This page tracks a search: what biaxial strain in the (0001) plane brings the mean nearest-neighbour distance of LaPd2 (P6/mmm) to 2.758 Å, to within 0.004 Å? The calculations use PBEsol in GPAW. We pick the answer from -2, -1, 0, +1 and +2 %, because those are the only settings we can run.

The first run, at 0 %, gives 2.794 Å.

With the value too high, we turn to -2 %, because stretching a crystal usually moves its atoms apart. This run gives 2.757 Å. This meets the target of 2.758 Å within the tolerance, which ends the search after two runs.